Choosing the strain along [100] under uniaxial stress at which Fe2SeS (P2_1/m) attains a required volume per atom

This section looks for the strain along [100] under uniaxial stress at which the volume per atom of Fe2SeS (P2_1/m) comes to 15.281 Å³ (to within 0.007 Å³). The calculations use PBE in VASP. The choice of settings is limited to -3, -2, -1 and 0 %, and no further values can be calculated.

The first run, at 0 %, gives 15.360 Å³. So far the result is too high. Given that stretching a crystal usually gives it more volume, the setting on the side indicated is −1 %, and it yields 15.323 Å³. The last two points, joined by a straight line, reach the target at about −2.1 %. The closest available setting, −2 %, gives 15.281 Å³. Since this is close enough to 15.281 Å³, the search ends at this point.